Finding the biaxial strain in the (110) plane that gives Ru2Bi2O7 (Fd-3m) a target mean nearest-neighbour distance

The question is at which biaxial strain in the (110) plane the mean nearest-neighbour distance of Ru2Bi2O7 (Fd-3m) reaches 2.045 Å, within 0.001 Å. I answered it with r2SCAN calculations in VASP 6.6.1. Only the following settings are available for the runs: -1.5, -1, -0.5 and 0 %.

A first calculation at 0 % comes out at 2.056 Å.

The value so far is too high. Since stretching a crystal usually moves its atoms apart, the next setting to try is −1 %, and that gives 2.046 Å. That is within the tolerance, so the search stops here.